Calculations with PBEsol in Quantum ESPRESSO are used to identify which of 13 crystals of space group Pmm2 that contain nitrogen reaches a density of states near the Fermi level of 0.52 states/eV per atom, within 0.02 states/eV per atom. The candidates are treated one at a time.

Each candidate's volume per atom is known from earlier work of this kind and is shown in the following table.

```
candidate,volume per atom (Å³)
CrMoN2,8.92
NbCrN2,9.28
HfTiNb2N4,10.46
TaCrN2,9.32
ZrHfNb2N4,10.97
VCrN2,8.06
YTlCdN2,21.29
TaVCN,9.89
InBAsN,15.74
ZrNbN2,11.30
AlGa3Sb3N,22.81
NbV3C2N2,9.26
GaIn3SbN3,17.50
```

Among crystals of space group Pmm2 that contain nitrogen, previous calculations indicate that a larger volume per atom usually goes with a lower density of states near the Fermi level. This trend informs which candidate to examine next.

Calculated first, NbV3C2N2 has a density of states near the Fermi level of 0.72 states/eV per atom. The last result lies above the target, which points to a crystal with a larger volume per atom. ZrNbN2, at 11.30 Å³, produces 0.52 states/eV per atom. That matches the target of 0.52 states/eV per atom, so this crystal is the one being looked for.